**Screening crystals of space group Cmmm by density**

Which of 8 crystals of space group Cmmm has a density of 5.9 g/cm³, within 0.4 g/cm³? We calculate the density for one candidate at a time, using PBE in the unnamed plane-wave code. We already know the mean atomic mass for all candidates. The table shows these values.

```
candidate  mean atomic mass (u)
Zr5N                       78.4
Hf5C3                     116.1
GeN                        43.3
GeP4                       39.3
B3Cl2                      20.7
W2C3                       80.7
PtB                       102.9
MgZn3O4                    35.6
```

Among crystals of space group Cmmm, a higher mean atomic mass mostly goes with a higher density. This is known from earlier results. It guided my choice. We start with PtB. The result is 12.9 g/cm³. That value is too high. We move to a lower mean atomic mass and take GeP4, whose mean atomic mass is 39.3 u. The result is 3.7 g/cm³. A straight line through the last two results puts the target at a mean atomic mass of about 54.5 u. Of the crystals left, GeN comes closest, at 43.3 u. It gives 3.9 g/cm³. That value is too low. We move to a higher mean atomic mass and take Zr5N, whose mean atomic mass is 78.4 u. The result is 5.7 g/cm³. That matches the target of 5.9 g/cm³ within the tolerance. The search ends with this crystal.